Longitudinal speed of sound as a selection criterion for crystals of space group Imm2

Calculations with PBE in VASP are carried out on 10 crystals of space group Imm2, one at a time, to find one with a longitudinal speed of sound of 4.68 km/s, within 0.09 km/s. The following table gives the volume per atom of each candidate, taken from previous calculations.

```
candidate,volume per atom (Å³)
Ta2AsP,16.75
MgZn2TeS2,24.19
Al2In3Sb3As2,31.09
Ga3SbAsP,24.67
Cu3I2Br,26.54
Al3As2P,22.60
Cd2HgS3,26.40
Zn4HgTe5,30.84
AlNiCu,12.19
Ga5Sb2As2P,25.47
```

The selection of candidates is guided by earlier results for crystals of space group Imm2, in which a larger volume per atom mostly goes with a lower longitudinal speed of sound.

Cu3I2Br is taken as the first candidate. The calculated longitudinal speed of sound is 3.27 km/s. Since the result falls short of the target, the next candidate should have a smaller volume per atom. Al3As2P, at 22.60 Å³, is selected and yields 6.33 km/s. On a linear estimate from the last two results, the target corresponds to a volume per atom of about 24.72 Å³. The candidate nearest to this is Ga3SbAsP, at 24.67 Å³, and the calculation gives 4.69 km/s. With this result the search is complete after three runs. The crystal matches 4.68 km/s within the tolerance.